For LaCuO2 (R-3m), the question is which biaxial strain in the (11-20) plane brings the band gap to 2.59 eV within 0.02 eV. Calculations with r2SCAN in the unnamed code were used to find out. In practice, runs were possible at the following settings and no others: -3, -1.5, 0, +1.5 and +3 %.

I started at 0 %, which gives 2.74 eV. Since this is too high and a single run gives no direction, a second run followed at −1.5 %, giving 2.59 eV. Since this is within the tolerance, the search stopped at this point, having taken two runs.